Target: an elastic constant C11 of 104.1 GPa (within 9.0 GPa) among 12 crystals of three elements. Candidates are calculated one at a time with PET-OMat-S using UPET. For each candidate, the volume per atom is known from earlier calculations:

```json
[
  {"candidate": "Cs2Ba3Sr3", "structure": "R3m", "volume per atom (Å³)": 67.19},
  {"candidate": "VMnAs2", "structure": "P-3m1", "volume per atom (Å³)": 15.85},
  {"candidate": "Li2AgSn", "structure": "Heusler", "volume per atom (Å³)": 17.36},
  {"candidate": "CrCd2O4", "structure": "I4/mmm", "volume per atom (Å³)": 12.09},
  {"candidate": "In3NiAg", "structure": "P3m1", "volume per atom (Å³)": 20.61},
  {"candidate": "Co2RhRu", "structure": "P4/mmm", "volume per atom (Å³)": 12.29},
  {"candidate": "TiTaMo2", "structure": "P4/mmm", "volume per atom (Å³)": 16.36},
  {"candidate": "Mg2TeSe", "structure": "P-6m2", "volume per atom (Å³)": 23.86},
  {"candidate": "Ga7As3P4", "structure": "R3m", "volume per atom (Å³)": 22.08},
  {"candidate": "MnWSb2", "structure": "P-3m1", "volume per atom (Å³)": 21.09},
  {"candidate": "Ni2PBr", "structure": "P-4m2", "volume per atom (Å³)": 17.53},
  {"candidate": "Co3Ni3Ru2", "structure": "P-4m2", "volume per atom (Å³)": 11.67}
]
```

Earlier results for crystals of three elements show that those with a larger volume per atom mostly have a lower elastic constant C11. This trend guides the choice of candidates, and it applies only to crystals of three elements.

First candidate: Cs2Ba3Sr3, giving 14.9 GPa. The next candidate, Mg2TeSe, has a smaller volume per atom of 23.86 Å³ and gives 88.4 GPa. A straight line through the last two results puts the target at a volume per atom of about 14.60 Å³. VMnAs2 comes nearest among those left (15.85 Å³) and gives 132.6 GPa. A linear estimate through the last two points gives a volume per atom of about 21.01 Å³, so MnWSb2, at 21.09 Å³, is next. It yields 71.2 GPa. Linear estimate: a volume per atom of about 18.28 Å³. The nearest remaining candidate, Ni2PBr (17.53 Å³), gives 100.4 GPa. The search stops here, since this crystal meets the target. Total: five runs.